To find a band gap of 0.542 eV within 0.100 eV among 11 crystals of space group Pm that contain nitrogen, we calculated the candidates one at a time with RPBE in GPAW. These calculations start from structures that were relaxed with PBE beforehand.

Here is the mean atomic mass of every candidate, known beforehand:

```
candidate	mean atomic mass (u)
GaIn2BN4	45.78
Ga3In4BN8	49.46
YGa3N4	44.26
Si4GeSnN8	29.70
Si5GeP4N4	28.07
Si5GeN8	23.22
Ga2In2AsN3	60.75
Ga3InN4	47.50
Al2GaN3	27.62
Ga3BSb4N8	51.19
Al2GaBN4	23.82
```

Among crystals of space group Pm that contain nitrogen, a higher mean atomic mass has mostly gone with a smaller band gap in earlier results, and the search uses that as a guide.

The search begins with Al2GaBN4, at 3.217 eV. That is too high, so next comes a crystal with a higher mean atomic mass: GaIn2BN4, at 45.78 u. It gives 0.477 eV. That fits, so the search stops with this crystal.